**Search for the strain along [0001] under uniaxial stress that yields a specified uniaxial stress in Co2RuSi6 (P-3m1)**

For Co2RuSi6 (P-3m1), the strain along [0001] under uniaxial stress is sought at which a uniaxial stress of 1.92 GPa is obtained, with a tolerance of 0.40 GPa. All runs were carried out with MACE-MPA-0 in MACE. Runs can be carried out at -3, -1.5, +1.5 and +3 % and at no other settings.

The search is started at +3 %, which yields 4.06 GPa. The last value was found to be too high. This points to the side of -1.5 %, because more stretching needs more tensile stress, and a value of -2.14 GPa was obtained with that setting. The straight line through the two latest values crosses the target at roughly +1.4 %. Accordingly, +1.5 % is chosen as the nearest available setting, and 2.03 GPa is obtained. The result therefore agrees with the target of 1.92 GPa within the tolerance, so no further runs were made. In total, three runs were required.